**Finding the biaxial strain in the (0001) plane that gives B3Sb2P (P3m1) a set volume per atom**

The aim is to find the biaxial strain in the (0001) plane that gives B3Sb2P (P3m1) a volume per atom of 16.483 Å³, to within 0.040 Å³. We run calculations with r2SCAN in the unnamed plane-wave code to find it. The runs are limited to -1, 0, +1 and +2 %.

At -1 %, the first run gives 15.642 Å³.

The value so far is too low. We know that stretching a crystal usually gives it more volume. So the next run used +1 %. It gave 16.202 Å³.

Fitting a straight line to the last two runs, we expect the target at about +2.0 %. We run at +2 %, as close as we can get. The result is 16.487 Å³.

That is close enough to the target of 16.483 Å³. The search stops here.